This page records a search for the biaxial strain in the (0001) plane at which the volume per atom of In2AsP (R3m) comes to 26.96 Å³, with a tolerance of 0.06 Å³. All runs use GFN1-xTB in tblite. Only the settings -2, -1, 0, +1 and +2 % are available for runs.

The search begins with a run at 0 %, giving 27.24 Å³. As stretching a crystal usually gives it more volume, and the result so far is too high, -1 % is tried next. It yields 26.94 Å³. The result lies within the tolerance, which ends the search after two runs. Interpolated between the runs, the setting for exactly 26.96 Å³ is about -0.93 %.